Among 12 crystals of three elements, one with a mean nearest-neighbour distance of 2.44 Å (tolerance 0.04 Å) is sought. Candidates are calculated one after the other with r2SCAN in VASP. Known values of the mean atomic mass for the candidates are collected in this table.

```
candidate                  mean atomic mass (u)
MgHg2O3 (P-3m1)                              79
Li2CdSn (P-6m2)                              61
ZrHfO4 (Pmmm)                                56
Si3GeO8 (P2)                                 24
CuAu2Sn3 (Cm)                               136
Al6CuPt (P4/mmm)                             53
CuAuSn (I4/mmm)                             126
MoSiGe (Cmmm)                                66
SnPbO3 (cubic perovskite)                    75
CaCo2O4 (spinel)                             32
Na4SeS (Amm2)                                34
Ba2TeS (R-3m)                               109
```

For crystals of three elements, previous results indicate that the mean nearest-neighbour distance is mostly larger where the mean atomic mass is higher. This trend is used to choose candidates.

A first calculation, for ZrHfO4, yields 2.09 Å.

That is below the target, so we choose MgHg2O3, whose mean atomic mass of 79 u is higher. It gives 2.29 Å.

A straight line through the last two results places the target at a mean atomic mass of about 96 u. The closest remaining candidate is Ba2TeS (109 u), which gives 3.32 Å.

The search was stopped after three runs. Its rule, together with the values obtained, points to a mean atomic mass somewhere between 79 u and 109 u, and no untried candidate lies there. The closest result was the one for MgHg2O3, which gave 2.29 Å.